The question is at which biaxial strain in its plane the minimum direct gap of ZrHfSe2S2 (single layer) reaches 1.260 eV, within 0.030 eV. I answered it with HSE03 calculations in VASP. The geometries come from an earlier relaxation with PBEsol. That is not the method behind the values here. The runs are limited to -2, -1, 0, +1 and +2 %.

At +2 %, the first result is 1.525 eV.

Since the first run already used a setting at the end of the range, there was nowhere to go but back. Its value had been too high. I moved to 0 %. That run gives 1.266 eV. This is close enough to 1.260 eV. The search ends after two runs.